Target: an in-plane stress of 2.999 GPa for LiC (Immm), within 0.300 GPa. The biaxial strain in the (001) plane is varied. Runs use PBE+D3 in GPAW 26.7.0. Runs are available only at -2.4, -1.2, +1.2 and +2.4 %.

Starting at -2.4 % gives -3.298 GPa. The value so far is too low. Since more stretching needs more tensile stress, the next setting is +1.2 %. It gives 1.486 GPa. The last two runs, joined by a straight line, point to about +2.3 %. The closest available setting is +2.4 %, which gives 2.862 GPa. That is close enough to 2.999 GPa. Search done after three runs.